### Which of the crystals of space group R3m has the wanted density

Which of 12 crystals of space group R3m comes to a density of 7.26 g/cm³, give or take 0.30 g/cm³? To find out, LDA calculations in VASP 6.6.1 are run for one candidate at a time. For each candidate, the table gives the mean atomic mass, which is known in advance.

```
candidate   mean atomic mass (u)
Zn5TeSe4                    77.0
Al5SbAs3P                   51.2
Hf2AgIrSn2                 149.1
Ge2SeS                      64.1
GaBP2                       35.6
Ta2Nb2SiC3                  76.5
AlBP2                       24.9
Nb3Co7Mo3                   75.3
NbVCN                       42.5
GaAlSb2                     85.1
HgZnTe2                    130.3
InBP2                       46.9
```

For crystals of space group R3m, earlier calculations indicate that where the mean atomic mass is higher, the density is mostly higher as well. This trend steers the search.

1. The calculation for Ta2Nb2SiC3, the first candidate, yields a density of 10.32 g/cm³.
2. As the result is too high, the search moves to a lower mean atomic mass and takes NbVCN (42.5 u), which comes out at 7.34 g/cm³.

This meets the target of 7.26 g/cm³ within the tolerance, so this crystal is the match, after two runs.